### Finding a crystal with a target bulk modulus among crystals that contain aluminium

In this example we have 12 crystals that contain aluminium and want to find one whose bulk modulus is 207.3 GPa, within 6.0 GPa. The bulk modulus is calculated for one candidate at a time, using PET-OMAD-S in UPET.

The formation energy of each candidate is already known from earlier calculations, and the table below lists it.

| candidate | structure | formation energy (eV/atom) |
|---|---|---|
| AlIn5As6 | Cm | -0.23 |
| Al2CuRu3 | P-3m1 | -0.24 |
| Al2GaInSb4 | Pmm2 | -0.10 |
| AlIn3P4 | P-4m2 | -0.28 |
| AlGa7Sb2As6 | R3 | -0.16 |
| Al4P3N | Amm2 | -0.59 |
| YAl3N4 | Pm-3m | -1.08 |
| Al3Ga2SbAs2P2 | Cm | -0.35 |
| Al4SbAsP2 | Cm | -0.38 |
| Ti2NbAl10W3 | P4mm | -0.21 |
| Al3BP4 | P-43m | -0.39 |
| Sc3Al3Ga2P8 | Cmm2 | -0.62 |

Earlier work on crystals that contain aluminium shows a trend that helps here, since a higher formation energy tends to come with a lower bulk modulus. Following this trend, we can pick the next candidate more sensibly.

To get started, we calculate Al3BP4 and obtain 96.6 GPa. This is too low, so we next try a crystal with a lower formation energy: YAl3N4, whose formation energy is -1.08 eV/atom. It gives 210.1 GPa. That is close enough to 207.3 GPa, which makes this crystal the one we wanted. We needed two runs to find it.